Goal: among 10 crystals that contain magnesium, one with a minimum direct gap of 2.9 eV, within 0.1 eV. Candidates run one by one with LDA (VWN) in FLEUR. Relaxation of the structures was done earlier, with PBE.

Each candidate with its known mean atomic mass:

<table>
<tr><th>candidate</th><th>mean atomic mass (u)</th></tr>
<tr><td>MgTe (zinc blende)</td><td>76</td></tr>
<tr><td>Ca3MgF8 (Cmmm)</td><td>25</td></tr>
<tr><td>MgPb2F6 (P-3m1)</td><td>61</td></tr>
<tr><td>SrMgCl4 (R-3m)</td><td>42</td></tr>
<tr><td>Sr2MgWO6 (I4/m)</td><td>48</td></tr>
<tr><td>MgCd2WO6 (I4/m)</td><td>53</td></tr>
<tr><td>Mg2CdSe3 (P-3m1)</td><td>66</td></tr>
<tr><td>SrMgTeSe (R3m)</td><td>80</td></tr>
<tr><td>MgS (rock salt)</td><td>28</td></tr>
<tr><td>Ba3MgNb2O9 (P-3m1)</td><td>51</td></tr>
</table>

For crystals that contain magnesium, earlier results link a higher mean atomic mass mostly to a smaller minimum direct gap, which guides the next choice. Start with Mg2CdSe3. Its minimum direct gap is 1.3 eV. The result is too low, so Sr2MgWO6 follows, its mean atomic mass lower at 48 u. Result 2.9 eV. 2.9 eV for Sr2MgWO6 meets the target of 2.9 eV, after two runs.